The band gap of Al2SnO5 (Cmcm) depends on the biaxial strain in the (001) plane, and the task is to find the setting at which it equals 3.16 eV within 0.01 eV. All calculations use PBEsol in VASP. The calculations are possible at the settings -0.8, 0, +0.8 and +1.6 % and at no others.

The first calculation, at 0 %, gives 3.24 eV. Because the result is too high and a single run cannot reveal the direction to take, a further calculation follows at -0.8 %. It gives 3.29 eV. A linear estimate from the last two points puts the target at roughly +1.28 %. The next run is therefore made at +1.6 %, the nearest available setting, and gives 3.07 eV. Drawing a straight line through the last two runs places the target near +0.62 %. The closest setting that can be used is +0.8 %, and there the result is 3.16 eV. The value now agrees with the target of 3.16 eV within the tolerance, and the search is complete after four runs.